To find out which pressure gives Lu2MgO4 (I4/mmm) a lattice parameter c of 11.36 Å, within 0.01 Å, we carry out a series of MACE-MPA-0+D3(BJ) calculations in MACE. Calculations are available only at the following settings: 0, 1.5, 3, 4.5 and 6 GPa.

The search opens with a run at 0 GPa, which gives 11.42 Å. The value so far is too high. Since pressure usually shortens the lattice parameters, the next setting to try is 1.5 GPa, which gives 11.40 Å.

From a linear estimate based on the last two runs, the target should be reached near 4.5 GPa. The closest setting we can use is 4.5 GPa, and it yields 11.36 Å. This is within the tolerance, so the search ends here after three runs.